I searched 11 crystals of space group I-42d for a band gap of 3.0 eV, allowing 0.1 eV. The calculations were made with MS1 in VASP, one candidate after another. The following table gives the volume per atom of the candidates, taken from earlier calculations.

\begin{tabular}{lr}
\hline
candidate & volume per atom (Å³) \\
\hline
MgGeAs2 & 24.991 \\
MgGeN2 & 11.683 \\
TiCdN2 & 14.059 \\
GaAuTe2 & 29.521 \\
InAuTe2 & 32.715 \\
MgGeP2 & 22.122 \\
TiZnN2 & 12.109 \\
GePbAs2 & 26.260 \\
CaTiN2 & 14.615 \\
BeGeN2 & 9.164 \\
SiS2 & 23.010 \\
\hline
\end{tabular}

Earlier results for crystals of space group I-42d show that those with a larger volume per atom mostly have a smaller band gap. I used this to guide the choice of candidates.

1. The search began with InAuTe2, which gave 0.0 eV.
2. The result being too low, the next candidate was CaTiN2, which has a smaller volume per atom (14.615 Å³). It gave 3.0 eV.

At 3.0 eV, CaTiN2 meets the target of 3.0 eV, and no further runs were needed after two runs.